**Matching a prescribed band gap within crystals that contain aluminium**

Which of 13 crystals that contain aluminium has a band gap of 1.80 eV, to within 0.20 eV? The band gap is obtained candidate by candidate from LDA calculations in SIESTA 5.4.2. The geometries used here come from an earlier relaxation with PBE. The candidates and their previously known mean atomic mass are as follows.

```
candidate           mean atomic mass (u)
Al2AsP (R3m)                        40.0
AlCu4Si (P-6m2)                     51.5
Al3GaSb4 (P3m1)                     79.7
Sc2AlInN4 (Cm)                      36.0
TiAl2Pt (Heusler)                   74.2
Al2GaInN4 (Cm)                      36.8
Al5Co3Ru2 (P-6m2)                   51.4
YScAl2N4 (Pmm2)                     30.5
AlGaSbAs (Cm)                       73.3
Al2O3 (Pna2_1)                      20.4
MgZnAl4O8 (F-43m)                   23.3
AlAgPt2Mo12 (P2/m)                 104.8
Nb3Al8 (C2/m)                       45.0
```

Earlier calculations on crystals that contain aluminium indicate that mean atomic mass and band gap mostly move in opposite directions: a higher mean atomic mass usually accompanies a smaller band gap. The candidates are chosen accordingly.

Calculated first, AlGaSbAs has a band gap of 0.30 eV. This is too low, so a crystal with a lower mean atomic mass is taken next: Al5Co3Ru2, whose mean atomic mass is 51.4 u. It gives 0.00 eV. Against the expected trend, Al5Co3Ru2 gives a result further from the target. The mean atomic mass is evidently not the only factor, and the search goes on. As the result falls short of the target, the next candidate has a lower mean atomic mass. This is MgZnAl4O8, at 23.3 u, which gives 4.36 eV. The last two results, taken on a straight line, point to a mean atomic mass of about 39.8 u. The closest remaining crystal, Al2AsP with 40.0 u, gives 1.26 eV. By a linear estimate, the target corresponds to a mean atomic mass of about 37.1 u. Al2GaInN4, whose mean atomic mass of 36.8 u is nearest among the remaining candidates, yields 1.92 eV. The result matches the target of 1.80 eV within the tolerance, so this is the crystal that was looked for.